Bulk modulus among crystals that contain bismuth

To find which of 14 crystals that contain bismuth came to a bulk modulus of 85 GPa, within 4 GPa, candidates were calculated singly in SevenNet with SevenNet-l3i5. Earlier calculations had given the volume per atom for each candidate, listed in the table below.

| candidate | structure | volume per atom (Å³) |
|---|---|---|
| Ag3Bi2SbS6 | P-3m1 | 22.284 |
| Bi3Sb5 | Cm | 34.070 |
| SnPbBi2O6 | R-3 | 16.946 |
| Ba2Bi2Se3O2 | C2/m | 27.501 |
| GaBiO3 | Imma | 12.086 |
| MgBiSbO6 | P4_2nm | 12.537 |
| CsBiF4 | R-3m | 20.358 |
| CaMg2Bi2 | P-3m1 | 30.811 |
| ScTiBi2O6 | R3 | 13.407 |
| InBiF4 | Cmmm | 21.738 |
| NbBiO5 | Cc | 13.542 |
| GdBi | rock salt | 32.885 |
| Li6BiAsO8 | P2 | 9.757 |
| NaZr2BiO6 | C2/m | 17.123 |

Earlier results for crystals that contain bismuth showed that those with a larger volume per atom mostly had a lower bulk modulus, and this guided the choice of candidates.

1. The first candidate was Ba2Bi2Se3O2, whose bulk modulus came out as 29 GPa.
2. To raise the value, SnPbBi2O6 was calculated next, its volume per atom being 16.946 Å³ and thus smaller. The result was 62 GPa.
3. Too low. The search moved to a smaller volume per atom and chose GaBiO3, at 12.086 Å³, which gave 149 GPa.
4. The result was too high, so a crystal with a larger volume per atom was taken next: NbBiO5, whose volume per atom is 13.542 Å³. It gave 86 GPa.

This crystal matched the target of 85 GPa, and the search was ended after four runs.